**Adjustment of pressure to set the band gap of NaBH4O4 (P2_1/c)**

Target: band gap of NaBH4O4 (P2_1/c) equal to 5.724 eV ± 0.010 eV, varying the pressure. Method: r2SCAN+rVV10, run in VASP. Before the calculations reported here, each structure was relaxed using PBE+D3(BJ). Calculations are available only at the following settings: 0, 0.5, 1 and 2 GPa.

A first calculation at 0 GPa returns 5.608 eV. With 1 GPa, the next run gives 5.726 eV. This setting was chosen because the first run, made at the outermost available setting, gave a value below the target, which leaves settings on one side only.

The result lies within the tolerance, so the search ends here. An interpolation between the runs puts the setting that gives exactly 5.724 eV near 0.983 GPa.